# Finding the pressure that gives NaCoO2 (R-3m) a chosen band gap

The task is to find the pressure that brings the band gap of NaCoO2 (R-3m) to 0.827 eV, within 0.005 eV. Each run is a PBE calculation in Quantum ESPRESSO. The atomic positions and cells had already been relaxed with PBEsol. Only the settings 0, 2.5, 5, 7.5 and 10 GPa are open to us.

At 5 GPa, the first run yields 0.884 eV.

We are above the target. To learn the direction, a second run is needed. At 0 GPa it gives 0.827 eV.

This falls within the tolerance. No further runs are needed.